Selecting a crystal with a target transverse speed of sound from crystals with the rock-salt structure

The aim is to identify, among 13 crystals with the rock-salt structure, one with a transverse speed of sound of 2.86 km/s within 0.10 km/s, and to this end the candidates are calculated one at a time with MACE-MPA-0 in MACE.

The table below lists the candidates together with their mean atomic mass, which is already known.

| candidate | mean atomic mass (u) |
|---|---|
| HfN | 96.2 |
| TiC | 29.9 |
| NaF | 21.0 |
| EuS | 92.0 |
| TaC | 96.5 |
| ScP | 38.0 |
| GeO | 44.3 |
| HgS | 116.3 |
| HfC | 95.3 |
| LaAs | 106.9 |
| LiI | 66.9 |
| AlP | 29.0 |
| GaTe | 98.7 |

Earlier results for crystals with the rock-salt structure show that those with a higher mean atomic mass mostly have a lower transverse speed of sound, and this trend guides the choice of candidates.

Starting with LiI, the calculation gives a transverse speed of sound of 1.74 km/s.

The result lies below the target, so the next candidate should have a lower mean atomic mass. This is ScP, whose mean atomic mass is 38.0 u, and it yields 4.68 km/s.

Because the value exceeds the target, GeO is tried next, since its mean atomic mass of 44.3 u is higher. It returns 2.64 km/s.

After three runs, the search ends without a match. Taken together with the rule that guided the selection, the results so far place the wanted crystal at a mean atomic mass between 38.0 u and 44.3 u, yet none of the candidates still untried falls within that interval. The closest result obtained was that of GeO, at 2.64 km/s.